This protocol describes a search for the biaxial strain in the (111) plane at which the density of Zn3BeTe4 (P-43m) equals 5.436 g/cm³ within 0.009 g/cm³. All runs use r2SCAN in the unnamed code. For this question, only the settings -0.75, 0, +0.75 and +1.5 % are open to us in the runs.

We start at -0.75 % and obtain 5.559 g/cm³. Known from physics: stretching a crystal usually lowers its density. With the current value too high, the search moves to +0.75 % and obtains 5.439 g/cm³. The result is within the tolerance, which completes the search. In total we made two runs.